## Finding the pressure at which GaCuSeS (Cc) reaches a chosen lattice parameter a

Problem: at which pressure does the lattice parameter a of GaCuSeS (Cc) reach 7.47 Å, within 0.01 Å? We answer this with PBEsol calculations in VASP. Calculations are available only at the following settings: 0, 2, 4 and 8 GPa.

We begin at 0 GPa and obtain 7.68 Å. So far the result is too high. We know that pressure usually shortens the lattice parameters. Following that, the next run uses 2 GPa and yields 7.62 Å. Fitting a straight line to the last two results puts the target at roughly 7.0 GPa. Running at 8 GPa, the nearest setting, gives 7.47 Å. Since this result is within the tolerance of the target, no further run is needed.